## Finding the pressure at which HfW2N3 (P-3m1) has a desired lattice parameter c

This study addressed the pressure required for a lattice parameter c of 7.78 Å in HfW2N3 (P-3m1), within 0.01 Å. The lattice parameter c was calculated with PBE using SIESTA. Only the settings 0, 4, 8 and 16 GPa were available for the calculations.

The starting point was 0 GPa, with a result of 7.84 Å. The value obtained so far was too high. Since pressure usually shortens the lattice parameters, the search moved to 8 GPa, which gave 7.78 Å. The result was accordingly accepted as matching the target of 7.78 Å, and the search was stopped.